Among 11 films with (10-10) faces, the aim is an ionisation energy of 5.14 eV within 0.10 eV. Candidates are calculated one after another with PBEsol in VASP. From earlier calculations, the band gap of every candidate is already known, as listed below.

```
candidate          crystal structure    film  band gap (eV)
BaNaBi(10-10)                  P-62m  14.8 Å          0.340
NaSrAs(10-10)                  P-62m  13.5 Å          0.475
CdO(10-10)                  wurtzite   6.3 Å          0.622
ScAl3In2N6(10-10)               P31m   4.9 Å          1.043
Al6SbAs3P2(10-10)               P31m  18.1 Å          1.382
LiGaS2(10-10)                  P-3m1  18.3 Å          1.297
ZnS(10-10)                  wurtzite   6.6 Å          2.377
ZrSiC2(10-10)                 P6_3mc  14.2 Å          0.241
ScAuO2(10-10)               P6_3/mmc   8.4 Å          1.909
CsMgCl3(10-10)              P6_3/mmc  18.7 Å          5.165
TiSiC2(10-10)                 P6_3mc   5.6 Å          0.979
```

Guiding the choice is a trend seen in earlier results for films with (10-10) faces: a larger band gap mostly goes with a higher ionisation energy.

1. The first candidate is ZnS(10-10), with an ionisation energy of 5.96 eV.
2. Since the result is too high, the next candidate has a smaller band gap. Al6SbAs3P2(10-10), with 1.382 eV, gives 5.30 eV.
3. Next is ScAl3In2N6(10-10), with a band gap of 1.043 eV, closest among the remaining candidates to the estimate of 1.141 eV from a straight line through the last two results. It gives 5.18 eV.

The target of 5.14 eV is met within the tolerance by this crystal, and no further candidates are needed.